Goal: one of 8 crystals of two elements with a Young's modulus of 396.36 GPa, within 10.00 GPa. Candidates are calculated singly with revTPSS in VASP.

For each candidate, the formation energy from earlier calculations is:

| candidate | structure | formation energy (eV/atom) |
|---|---|---|
| ZrN | rock salt | -1.87 |
| GeSn | zinc blende | 0.02 |
| PbS | rock salt | -0.54 |
| NbMo | CsCl type | -0.13 |
| PbSe | rock salt | -0.56 |
| HfN | rock salt | -1.86 |
| ScN | rock salt | -2.01 |
| PbTe | rock salt | -0.39 |

Earlier results for crystals of two elements show that those with a higher formation energy mostly have a smaller value of Young's modulus. I use this to choose the next candidate. My first run is for NbMo, and the result is 245.17 GPa. The result is below the target. Next is PbSe, with a lower formation energy of -0.56 eV/atom, which gives 72.19 GPa. The result for PbSe moved away from the target, against the rule of thumb, so the formation energy is not all that counts. I continue the search. With the result too low, the search moves to ScN, whose formation energy of -2.01 eV/atom is lower, and obtains 392.33 GPa. The result lies within the tolerance, so this crystal is the one sought.